Calculations with MACE-MPA-0 in MACE 0.3.16 are used to search 11 crystals that contain gold for one with a maximum zone-centre phonon frequency without LO shift of 407.5 cm⁻¹, within 20.0 cm⁻¹. Only one candidate is calculated at a time. Earlier calculations provide the mean nearest-neighbour distance for every candidate, as given in the following table.

| candidate | structure | mean nearest-neighbour distance (Å) |
|---|---|---|
| K2NbAuO4 | P-6m2 | 2.15 |
| Li2Mg4CoAu | R-3m | 2.74 |
| ZnAu2O4 | I4_1/amd | 2.02 |
| Au8S | Immm | 2.56 |
| In2Ni2Au | P3m1 | 2.61 |
| Zn4CdNiAu2 | R-3m | 2.61 |
| Cd2Ag4AuPd | R-3m | 2.85 |
| Ba2Au3Bi3O8 | R32 | 2.37 |
| AuBi2Sb2 | Aea2 | 2.93 |
| YAuO2 | R-3m | 2.10 |
| CsRbAgAuCl6 | F-43m | 2.79 |

Earlier results for crystals that contain gold show a tendency for a larger mean nearest-neighbour distance to go with a lower maximum zone-centre phonon frequency without LO shift, and this tendency guides the search. For AuBi2Sb2, taken first, the maximum zone-centre phonon frequency without LO shift comes out as 107.4 cm⁻¹. As the result is too low, Au8S is taken next, its mean nearest-neighbour distance of 2.56 Å being smaller. The calculation gives 233.2 cm⁻¹. A straight-line estimate gives a mean nearest-neighbour distance of approximately 2.05 Å for the target. Of the candidates left, ZnAu2O4 lies nearest, at 2.02 Å, and a value of 610.9 cm⁻¹ is found. From a linear estimate based on the last two results, the target should be met at a mean nearest-neighbour distance near 2.31 Å. The closest candidate left is Ba2Au3Bi3O8, with 2.37 Å, for which 399.1 cm⁻¹ is obtained. The crystal sought has thus been found, after four runs.